Among 11 cobalt interstitials, I searched for one whose defect formation energy equals −0.4 eV to within 0.1 eV, using PBEsol calculations in VASP, one candidate at a time.

From earlier calculations, I have the following values of maximum shift of a host atom for the candidates.

```
candidate  crystal structure                                                                       defect  max. shift of a host atom (Å)
CoNi3Si8               Pm-3m                                            Co interstitial, cell of 25 atoms                            2.6
CoIrSi4               P4/mmm                                            Co interstitial, cell of 25 atoms                            0.1
Co2NiS4               spinel                                            Co interstitial, cell of 29 atoms                            0.3
Co3NiSi8              I4/mmm                                            Co interstitial, cell of 25 atoms                            0.1
CaAl9CoAu              P-6m2                                            Co interstitial, cell of 25 atoms                            0.7
Al6CoRu3                P3m1                                            Co interstitial, cell of 31 atoms                            0.0
ZnCo2S4               spinel                                            Co interstitial, cell of 29 atoms                            0.3
Co3S4                  Fd-3m                                            Co interstitial, cell of 29 atoms                            0.4
CoNiSi4                 Pmmn                                            Co interstitial, cell of 25 atoms                            0.1
CoNi2Si6                Immm                                            Co interstitial, cell of 37 atoms                            2.7
HfCoSi                  Imm2  Co interstitial, −0.75% biaxial strain in the (110) plane, cell of 25 atoms                            0.1
```

To choose among the candidates, I relied on earlier results for cobalt interstitials: in these, the defect formation energy is mostly higher where the maximum shift of a host atom is larger.

Starting with the Co interstitial in Al6CoRu3, I obtain −1.8 eV. The value is below the target. Moving to a larger maximum shift of a host atom, I calculated the Co interstitial in CaAl9CoAu, whose maximum shift of a host atom is 0.7 Å, and found −0.2 eV. A linear estimate from the last two points gives a maximum shift of a host atom of about 0.6 Å, so I chose the Co interstitial in Co3S4, whose maximum shift of a host atom of 0.4 Å is the nearest among the remaining candidates. This gives 0.4 eV. The result of the Co interstitial in Co3S4 departs from the expected trend and moves away from the target, so more than the maximum shift of a host atom is involved. The search went on. To bring the result down, I turned to the Co interstitial in CoIrSi4, which has a smaller maximum shift of a host atom of 0.1 Å. Its result is −0.4 eV. That is within the tolerance of the target, and I stopped the search at this crystal.